# Finding the pressure that gives ZnGeAsN (P3m1) the wanted density

The task is to find the pressure that brings the density of ZnGeAsN (P3m1) to 5.908 g/cm³, within 0.020 g/cm³, using PBEsol in SIESTA. Before guessing, remember that the setting can only be 0, 2.5, 5 and 7.5 GPa, because those are the runs we are able to do.

The first run, at 0 GPa, gives 5.599 g/cm³. Here is the reasoning. The value is too low, and pressure raises the density. Following that, we pick 2.5 GPa and get 5.755 g/cm³. Drawing a straight line through these two points, the target falls at roughly 5.0 GPa. We go to 5 GPa, the closest setting we can use, and get 5.896 g/cm³. Here the result is inside the tolerance, and the search is done after three runs.